**Searching among crystals of space group Pmc2_1 for a given band gap**

The aim is to identify, among 11 crystals of space group Pmc2_1, one with a band gap of 0.91 eV within 0.06 eV, and to this end the candidates are calculated one at a time with PBEsol in VASP.

Previous calculations supply the formation energy of all candidates considered here, which are listed in the following table.

\begin{tabular}{lr}
\hline
candidate & formation energy (eV/atom) \\
\hline
ZnCdSiO4 & -1.844 \\
MgCoO2 & -1.631 \\
Ga2AsP & -0.346 \\
ZnCdSnO4 & -1.451 \\
ZnCdGeO4 & -1.469 \\
ScTaGa2Ag2 & -0.229 \\
CoAgGe2 & -0.068 \\
Cd2AgBiO4 & -0.804 \\
BaSc2ZrO6 & -3.386 \\
GaNi2Bi & -0.106 \\
TiPtGe2 & -0.501 \\
\hline
\end{tabular}

Among crystals of space group Pmc2_1, a higher formation energy has mostly gone together with a smaller band gap in earlier results, which provides a guide for the search.

The search begins with Cd2AgBiO4, whose band gap comes out as 0.63 eV. The result is too low, so a candidate with a lower formation energy is needed, and ZnCdSnO4, at -1.451 eV/atom, gives 0.73 eV. With the value too low, the next choice is ZnCdGeO4, which has a lower formation energy of -1.469 eV/atom and gives 0.96 eV. This is accordingly the crystal that the search set out to find.